**Searching crystals that contain calcium for a wanted maximum zone-centre phonon frequency without LO shift**

Which of 10 crystals that contain calcium has a maximum zone-centre phonon frequency without LO shift of 794.3 cm⁻¹, within 20.0 cm⁻¹? To find out, we run CHGNet 0.3.0 calculations in the chgnet package, one candidate per run.

From earlier calculations we already know the bulk modulus of each candidate:

```
candidate         structure  bulk modulus (GPa)
BaCaMn2O6            P4/mmm                 106
Ca2TiGeO6            P4/mmm                 186
SrCaAl2O6            P4/mmm                 133
CaSnO3     cubic perovskite                 185
Ca2ScVO6             P2_1/c                 138
Ca2VGeO6             P4/mmm                 174
Ca2VSbO6             P2_1/c                 131
Ca2VGaO6             P2_1/c                 149
CaCoCO2              P4/mmm                 145
CaCdCo4O8             F-43m                  87
```

Earlier results for crystals that contain calcium show that those with a higher bulk modulus mostly have a higher maximum zone-centre phonon frequency without LO shift, so we use that to choose. First up is BaCaMn2O6, at 396.1 cm⁻¹. The result lies below the target. The next candidate therefore has a higher bulk modulus, namely CaSnO3 at 185 GPa, and gives 687.3 cm⁻¹. Below the target. Next is Ca2TiGeO6, whose bulk modulus is higher at 186 GPa, giving 784.1 cm⁻¹. So this is the crystal we were looking for.